### Screening crystals of space group I4/mmm for a given c-axis Drude plasma energy

Aim: among 13 crystals of space group I4/mmm, find one with a c-axis Drude plasma energy of 9.0 eV (tolerance 0.2 eV). Each candidate is calculated in turn with PBE, using Quantum ESPRESSO. The candidates and their Fermi velocities, known from earlier runs:

| candidate | mean Fermi velocity (×10⁵ m/s) |
|---|---|
| TaNi2 | 4.14 |
| ScAg2 | 5.05 |
| Ti2Cd | 2.68 |
| Au2Pt | 7.71 |
| In | 14.39 |
| ScCu2 | 4.96 |
| Pd2Si | 7.17 |
| VNi3 | 2.63 |
| Pt2Si | 10.46 |
| ScAu2 | 5.65 |
| HfAl3 | 6.50 |
| Cu2Pt | 7.70 |
| HfH2 | 4.77 |

Within crystals of space group I4/mmm, earlier results suggest that a higher Fermi velocity mostly means a higher c-axis Drude plasma energy. Candidates picked with that in mind. Started with ScAu2. Its c-axis Drude plasma energy comes out at 4.2 eV. Too low, so next a crystal with a higher Fermi velocity: In (Fermi velocity 14.39 ×10⁵ m/s), which gives 9.9 eV. Result above target. Next candidate Pt2Si, whose Fermi velocity of 10.46 ×10⁵ m/s is lower. It gives 8.9 eV. This crystal meets the target of 9.0 eV. Search ended after three runs.